The task is to pick from 11 crystals that contain iron the one whose transverse speed of sound is 3.158 km/s, to within 0.040 km/s. Each candidate in turn is calculated with MACE-MPA-0, using MACE. As a guide, here is the known mean atomic mass of every candidate.

\begin{tabular}{lr}
\hline
candidate & mean atomic mass (u) \\
\hline
Fe3Pd (Immm) & 68.5 \\
GaFeCo2 (Heusler) & 60.9 \\
V7Fe (I4/mmm) & 51.6 \\
MnFeNi5Pd (Immm) & 63.8 \\
Fe2NiCu (P3m1) & 58.5 \\
MnFeNi5Pd (P4/mmm) & 63.8 \\
Mg2Fe3Co3C2 (P-4m2) & 41.7 \\
MnFe2Ni5Pd4 (Pmm2) & 73.8 \\
Sc3Zr2HfFeTe2 (Pm) & 89.7 \\
Fe2Ni3Pt2 (I4/mmm) & 96.8 \\
Mn2CdFe4Pb (R-3m) & 81.6 \\
\hline
\end{tabular}

Earlier results on crystals that contain iron show mean atomic mass and transverse speed of sound moving in opposite directions in most cases. So a higher mean atomic mass points to a lower transverse speed of sound.

1. Fe2Ni3Pt2 is tried first. Its transverse speed of sound is 2.560 km/s.
2. The value is too low. Next comes Mn2CdFe4Pb, whose mean atomic mass is lower, at 81.6 u. It gives 1.678 km/s.
3. The rule of thumb failed for Mn2CdFe4Pb. Its result is further from the target, so mean atomic mass is not the whole story. The search continues. Since the value is too low, the next candidate has a lower mean atomic mass. That is Mg2Fe3Co3C2, with 41.7 u. Its result is 3.625 km/s.
4. A linear estimate from the last two points gives a mean atomic mass of about 51.3 u. Of those left, V7Fe comes nearest, with 51.6 u. It gives 3.144 km/s.

This is the crystal we looked for.